The question here is which biaxial strain in the (001) plane brings the density of states near the Fermi level of Pd (fcc) to 2.026 states/eV per atom, within 0.006 states/eV per atom. I ran r2SCAN in the unnamed code to find it. The available runs cover -3, -2, -1 and 0 % and nothing in between.

At 0 % the result is 2.045 states/eV per atom.

My first run used a setting at one end of the available range, and the value came out too high. That left only the settings on one side. I ran -1 % next, and it gave 2.027 states/eV per atom. That is close enough, so no further runs were needed.